Screening of crystals that contain lead for a specified minimum direct gap

Using HSE06@PBE in GPAW 26.7.0, we calculated the minimum direct gap for one candidate at a time in order to find which of 10 crystals that contain lead reaches 3.14 eV within 0.07 eV. All calculations were carried out on structures relaxed beforehand with rVV10. For each candidate the mean atomic mass is already available, and the values are listed below.

```
candidate          mean atomic mass (u)
ZnPbSe2 (P3m1)                   107.63
ZnPbTe2 (P6_3mc)                 131.94
ZnPb2F6 (I4/mmm)                  65.97
SnPbBr4 (P4/nmm)                 107.59
Pb2SeS (Amm2)                    131.36
ZnPbSe2 (P6_3mc)                 107.63
LaNbPb2O6 (Pmm2)                  74.22
SiPb2N2Cl2 (C2/m)                 77.34
MgPbSe2 (P3m1)                    97.36
PbO (P4/nmm)                     111.60
```

Earlier data for crystals that contain lead suggest that the mean atomic mass and the minimum direct gap vary in opposite directions: where the mean atomic mass is higher, the minimum direct gap is mostly smaller. The choice of candidates followed this pattern.

1. The first candidate, ZnPbSe2 (P6_3mc), gave a minimum direct gap of 1.65 eV.
2. Since the value was too low, LaNbPb2O6 was calculated next, its mean atomic mass of 74.22 u being lower. The result was 3.13 eV.

As the value lies within the tolerance, this is the crystal sought, found after two runs.